Screening crystals that contain oxygen by volume per atom

The aim is to find, among 13 crystals that contain oxygen, one with a volume per atom of 18.94 Å³, give or take 0.20 Å³. Candidates are calculated one by one with PBE+U in SIESTA. Here is the mean atomic mass of every candidate, which is known beforehand.

| candidate | mean atomic mass (u) |
|---|---|
| MnHO2 (P2_1/c) | 21.99 |
| TiGeO4 (Cmmm) | 30.75 |
| TiSi2SnO8 (Immm) | 29.23 |
| BaSrMnSnO6 (P3m1) | 49.46 |
| PbTiO3 (P4mm) | 60.61 |
| ZrHfO4 (I-4m2) | 55.62 |
| MgO (rock salt) | 20.15 |
| HfTi2Pb3O9 (Cmm2) | 69.32 |
| HfTiSiSnO8 (I-4m2) | 41.76 |
| Zr2TiPb3O9 (P3m1) | 66.39 |
| Cu2O (Pn-3m) | 47.70 |
| NaNiO2 (C2/m) | 28.42 |
| Ag2O (Pn-3m) | 77.25 |

In earlier results for crystals that contain oxygen, a larger volume per atom mostly came with a higher mean atomic mass, so the mean atomic mass serves as a guide. First up is BaSrMnSnO6, which gives 15.27 Å³. The result is below the target. Moving to a higher mean atomic mass, we try Ag2O (77.25 u), which gives 18.85 Å³. This crystal fits the target, and the search ends here.